This section concerns the pressure needed for the lattice parameter c of S (C2/m) to reach 5.06 Å, within a tolerance of 0.02 Å. I ran rev-vdW-DF2 calculations in VASP 6.6.1 at successive settings. Calculations can be carried out only at the following settings: 0, 2, 4 and 8 GPa.

The initial calculation at 0 GPa resulted in 5.24 Å. The value obtained so far was too high. Since pressure usually shortens the lattice parameters, I chose 2 GPa as the next setting, which gave 5.07 Å. With this value inside the tolerance, I stopped the search after two runs in total.